The question is at which pressure the minimum direct gap of Ge3SnTe4 (Pmmm) reaches 0.42 eV, within 0.01 eV, and B3LYP calculations in PySCF are used to find it. Before these calculations, all structures had been relaxed with r2SCAN. Only 0, 0.5, 1 and 2 GPa are available as settings for the runs.

A first calculation at 1 GPa comes out at 0.51 eV.

The result lies above the target, and a second run at 2 GPa is needed to see which way the value moves. It comes out at 0.55 eV.

The last step went the wrong way, so the next run is on the other side, at 0 GPa, giving 0.42 eV.

That falls within the tolerance, so no further runs are needed.